I want to find which of 15 films that contain indium has a band gap of 0.26 eV, within 0.04 eV. I calculate the band gap one candidate at a time with PBE in the unnamed plane-wave code.

Below is the mean nearest-neighbour distance of each candidate, taken from earlier calculations.

```
candidate,crystal structure,film,mean nearest-neighbour distance (Å)
GaIn4Bi5(100),I-4m2,7.2 Å,2.913
In5As4N(11-20),R3m,6.3 Å,2.508
MgIn5(10-10),P-62m,20.2 Å,3.233
Cs6InAs3(010),P2_1/m,6.5 Å,3.140
InSb(110),zinc blende,14.1 Å,2.860
In5Sb3P2(110),–,"12 Å, P at the surface",2.722
Ga2InTe3(001),–,"9 Å, Ga at the surface",2.914
AlGaIn3As3N2(010),Cm,7.8 Å,2.165
In2AsP(110),I-42d,8.6 Å,2.584
GaInAs2(11-20),P3m1,8.4 Å,2.517
InCuO2(11-20),P3m1,3.5 Å,1.961
InAs(110),zinc blende,15.3 Å,2.664
ScAl2InO6(010),P2_1/c,10.3 Å,1.853
Sc3InN4(110),P4/mmm,4.6 Å,2.158
InBi(11-20),NiAs type,6.5 Å,3.001
```

Earlier results for films that contain indium show that those with a larger mean nearest-neighbour distance mostly have a smaller band gap. I use this to guide the choice.

1. The first run, on GaInAs2(11-20), gives 1.12 eV.
2. That is too high, so I take a crystal with a larger mean nearest-neighbour distance: Cs6InAs3(010), with 3.140 Å. It gives 0.27 eV.

That matches the target of 0.26 eV, so the search ends here after two runs.